Calculations with r2SCAN in VASP serve to find the biaxial strain in the (001) plane that brings the mean nearest-neighbour distance of In2Ge2O7 (Fd-3m) to 1.958 Å, to within 0.001 Å. Calculations are available only at 0, +1.2, +2.4 and +3.6 %, so the answer must be chosen from these settings.

At +2.4 %, the starting point, the result is 1.967 Å. The value so far is too high. Since stretching a crystal usually moves its atoms apart, the next run uses +1.2 %, which gives 1.958 Å. The result is within the tolerance, which ends the search after two runs.